# Searching crystals of space group Pm-3m for a target shear modulus

Here we go through 10 crystals of space group Pm-3m, calculating the shear modulus of one at a time with MACE-MPA-0 in MACE, until one reaches 20.9 GPa within 3.0 GPa.

For each candidate the mean nearest-neighbour distance is already known from earlier calculations:

```
candidate  mean nearest-neighbour distance (Å)
Ba4S3O                                    3.15
Ni2AuSn                                   2.66
Ge4Se3S                                   2.81
Mn3AlC                                    2.08
Ba3GeO4                                   2.71
Y3ScO                                     2.65
ScGe4Sn3                                  2.87
TiTa3C4                                   2.22
Ba3GeSe4                                  3.25
Ba3GeS4                                   3.14
```

For crystals of space group Pm-3m, earlier results suggest that as the mean nearest-neighbour distance rises, the shear modulus tends to fall. That helps in choosing which candidate to try.

First we calculate Ba3GeS4 and obtain 25.0 GPa. This is too high, so we go to a crystal with a larger mean nearest-neighbour distance: Ba4S3O, whose mean nearest-neighbour distance is 3.15 Å. It gives 25.9 GPa. The result for Ba4S3O moved away from the target, against the rule of thumb. So the mean nearest-neighbour distance is not all that counts. We continue the search. We need a lower value, so we choose Ba3GeSe4 with its larger mean nearest-neighbour distance of 3.25 Å. It gives 22.4 GPa. The search ends here, since this crystal is the one sought.